### Biaxial strain in the (001) plane needed for a chosen volume per atom in Ca2GeO4 (I4/mmm)

At which biaxial strain in the (001) plane does the volume per atom of Ca2GeO4 (I4/mmm) reach 11.84 Å³, within 0.02 Å³? We answer this with r2SCAN calculations in VASP. The available settings are -1.5, -0.75, 0, +0.75 and +1.5 %. No other settings can be run.

Starting at 0 % yields 11.71 Å³.

The current value is too low, and stretching a crystal usually gives it more volume. We therefore try +1.5 % and get 11.95 Å³.

From the last two runs, a straight line hits the target at roughly +0.81 %. At +0.75 %, the closest setting, the result is 11.83 Å³.

The value is close enough. The search ends after three runs.